Which of 10 crystals of three elements has a transverse speed of sound of 1.1 km/s, within 0.1 km/s? We calculate the transverse speed of sound with PBEsol in VASP, one candidate at a time. From earlier calculations, the candidates have the following mean nearest-neighbour distances:

| candidate | mean nearest-neighbour distance (Å) |
|---|---|
| RbMgF3 (cubic perovskite) | 2.195 |
| Ti3Zn2W (P4/mmm) | 2.697 |
| TaW2B6 (R-3m) | 1.945 |
| AlGeP (P3m1) | 2.376 |
| Cd5TeSe4 (I-4m2) | 2.660 |
| Al8Ru3Os (Immm) | 2.584 |
| CaMgTe2 (P3m1) | 2.846 |
| Cs3MgCl5 (I4/mcm) | 2.829 |
| AlCoCu (P3m1) | 2.458 |
| Sc3ZnC (Pm-3m) | 2.416 |

For crystals of three elements, earlier results link a larger mean nearest-neighbour distance to a lower transverse speed of sound in most cases. The search uses this to pick candidates. The first calculation treats Ti3Zn2W and yields 2.7 km/s. Since the value is too high, we choose CaMgTe2, whose mean nearest-neighbour distance is larger at 2.846 Å. Its result is 1.1 km/s. This crystal is the one the search looks for, and the search ends after two runs.